At which pressure does the lattice parameter c of BaTi2PbO6 (Amm2) come to 5.4502 Å, to within 0.0200 Å? We answer this question with PET-MAD-S 1.6 calculations in UPET 0.3.1. The search is restricted to the settings at which runs can be performed, namely 0, 5, 10 and 20 GPa.

Starting at 0 GPa, we obtain 5.7529 Å. Because pressure usually shortens the lattice parameters, a result that is too high tells us on which side of the current setting to look. The next run uses 10 GPa and yields 5.5450 Å.

The change was in the right sense but too small. The next run is therefore made further on, at 20 GPa, and gives 5.4364 Å. The result therefore meets the target within the tolerance. In total, three runs were needed.

All of the runs described so far are summarised below in the order of their execution.

| pressure (GPa) | c (Å) |
|---|---|
| 0 | 5.7529 |
| 10 | 5.5450 |
| 20 | 5.4364 |